The target is a mean nearest-neighbour distance of 2.398 Å for Zn2SeS (P6_3mc), with a tolerance of 0.001 Å. Runs with Stillinger-Weber in LAMMPS 22 Jul 2025 are made at different values of the biaxial strain in the (0001) plane until it is met. Calculations are available only at 0, +1, +2 and +3 %.

At 0 %, the first calculation gives 2.383 Å. So far the value is too low. The relevant fact is that stretching a crystal usually moves its atoms apart. Accordingly, +1 % is tried next. Its result is 2.389 Å. The value moved toward the target but did not reach it. A run further along, at +3 %, gives 2.402 Å. Fitting a straight line through the last two runs suggests about +2.4 %. At +2 %, the nearest available setting, the value is 2.396 Å. The neighbouring settings +2 % and +3 % bracket the target of 2.398 Å. Neither result lies within the tolerance. The closer of the two is +2 %, with 2.396 Å. A straight line between the two results reaches the target at about +2.3 %.